Lattice parameter a of FeB (Pnma) as a function of share of Fe replaced by Co

Calculations with PBE in the unnamed plane-wave code are carried out at several settings of share of Fe replaced by Co in order to determine where the lattice parameter a of FeB (Pnma) reaches 5.4100 Å, within 0.0020 Å. Runs can be carried out at 0, 6.25, 12.5 and 25 % only.

The first run, at 6.25 %, gives 5.3921 Å. This is too low. Since a single run does not show in which direction to move, a second run is made at 25 %, giving 5.3677 Å. The change moved away from the target. The search therefore turns to the opposite side, at 0 %, which gives 5.4087 Å. As this lies within the tolerance, the search terminates here.